To find a crystal among 11 crystals of space group P3m1 whose mean nearest-neighbour distance equals 2.41 Å within 0.02 Å, we calculated the mean nearest-neighbour distance candidate by candidate using MACE-MPA-0 in MACE.

The known values of the mean atomic mass for the candidates are collected in the following table.

| candidate | mean atomic mass (u) |
|---|---|
| ZrHfRuPb3O9 | 75.76 |
| Si3Ge2Sn2C3 | 50.30 |
| Ge3Sn7Pb2 | 121.94 |
| NbSi5C6 | 25.45 |
| HfSi2GeS8 | 46.98 |
| Ba2SrTi3O9 | 43.32 |
| Zn2TeSe | 84.33 |
| AlIn3As3N | 76.28 |
| Al2GaN3 | 27.62 |
| Co3Ni4Si4 | 47.63 |
| CaHgSeO | 83.91 |

Among crystals of space group P3m1, earlier results indicate that a higher mean atomic mass is mostly accompanied by a larger mean nearest-neighbour distance. This relation was used to select the next candidate.

For the first candidate, Al2GaN3, we obtain a mean nearest-neighbour distance of 1.91 Å. The value falls short of the target, and we therefore selected CaHgSeO, whose mean atomic mass of 83.91 u is higher. Its calculation gives 2.42 Å. Its value matches the target of 2.41 Å within the tolerance, so this is the crystal that was sought.